### Which share of Ge replaced by Sn gives Ge (diamond) the wanted lattice parameter a

At which share of Ge replaced by Sn does Ge (diamond) have a lattice parameter a of 6.4251 Å, within 0.0400 Å? The calculations below, done with PBEsol in VASP, answer this. Settings other than 0, 37.5, 50, 87.5 and 100 % cannot be run.

The first setting is 0 %. The result is 5.6717 Å. With the first run at the limit of the range giving a value that was too low, every remaining setting lies on one side of it. Next in line was 50 %, which gave 6.1135 Å. A linear estimate through the last two runs gives about 85 %. 87.5 % is the nearest setting there, with 6.4325 Å. The result is within the tolerance. The search is finished after three runs.